The pressure at which TaVS5 (Pm) attains a lattice parameter a of 4.5445 Å, within 0.0030 Å, is sought through calculations with LDA in VASP 6.6.1. The computed data cover only the settings 0, 2.5, 5, 7.5 and 10 GPa.

Run one, at 10 GPa, gives 4.4868 Å. With the current value too low, the search moves to 7.5 GPa, because pressure usually shortens the lattice parameters. This setting gives 4.4956 Å. A further step, to 5 GPa, yields 4.5003 Å. Continuing in the same direction to 2.5 GPa gives 4.5161 Å. By a straight line through the two latest runs, the target lies at about −2.0 GPa, so 0 GPa is next, giving 4.5451 Å. The search ends at 0 GPa, where the value of 4.5451 Å meets the target.